### SiGe2SnO8 (P-1): adjusting biaxial strain in the (001) plane to reach a given mean nearest-neighbour distance

Using GPAW at the r2SCAN level, we searched for the biaxial strain in the (001) plane giving SiGe2SnO8 (P-1) a mean nearest-neighbour distance of 1.8392 Å, within 0.0005 Å. Calculations can only be run at the following settings: -0.5, 0, +0.5 and +1 %.

A first calculation at 0 % yields 1.8431 Å. The current value is too high. As stretching a crystal usually moves its atoms apart, -0.5 % is the sensible next step, and it gives 1.8395 Å. That is within the tolerance of the target, so the search stops here.